**Identification of a crystal with a specified maximum zone-centre phonon frequency without LO shift among crystals of three elements**

This section describes a search among 10 crystals of three elements for a maximum zone-centre phonon frequency without LO shift of 166 cm⁻¹, with a tolerance of 20 cm⁻¹. Calculations are performed with PBEsol in VASP, one candidate at a time.

Values of bulk modulus from earlier calculations are given for each candidate in the following table.

| candidate | structure | bulk modulus (GPa) |
|---|---|---|
| KNaI2 | R-3m | 14.50 |
| GeSnO3 | cubic perovskite | 169.24 |
| SnSiO4 | Cmmm | 243.17 |
| MgHgO2 | R-3m | 104.64 |
| Al3InO6 | R3 | 213.97 |
| YPdBi | half-Heusler | 88.05 |
| GaAlN2 | I-42d | 194.49 |
| ZrNi4Cu | F-43m | 198.12 |
| NbCu3Te4 | I-42m | 61.09 |
| LiTlSe2 | I-42d | 30.54 |

Candidates are selected using a trend found in earlier results for crystals of three elements: those with a higher bulk modulus mostly have a higher maximum zone-centre phonon frequency without LO shift.

For SnSiO4, the first candidate, the calculated maximum zone-centre phonon frequency without LO shift is 826 cm⁻¹.

The last result exceeds the target. A candidate with a lower bulk modulus is therefore calculated: LiTlSe2 (30.54 GPa), which yields 360 cm⁻¹.

This result is above the target, so a crystal with a lower bulk modulus is taken next: KNaI2, whose bulk modulus is 14.50 GPa. It gives 154 cm⁻¹.

This crystal is therefore accepted as the one looked for, and the search is concluded.